Goal: find, among 9 crystals that contain indium, a crystal whose elastic constant C44 is 20.60 GPa give or take 2.00 GPa. Method: r2SCAN, code: unnamed code, one crystal per run.

From earlier calculations we already know the volume per atom of every candidate. Here they are:

```
candidate,volume per atom (Å³)
LaIn2N3 (P-3m1),14.45
InBi (zinc blende),38.55
AlIn2Sb3 (P-3m1),26.63
Sc3InO6 (R3),11.95
Y3Sc2InAs6 (P3m1),23.02
Ga2InN3 (P-3m1),10.44
GaInCu2O4 (P-3m1),12.27
GaIn3As2P2 (R3m),25.68
AgInTe2 (I-42d),34.09
```

A useful guide for crystals that contain indium: in earlier results, a larger volume per atom mostly came with a lower elastic constant C44. We choose candidates with this in mind.

The first candidate is Ga2InN3. Its elastic constant C44 comes out as 119.80 GPa. Too high. The next candidate is InBi, with a larger volume per atom of 38.55 Å³, and it gives 21.72 GPa. This is within the tolerance, so the search ends with this crystal after two runs.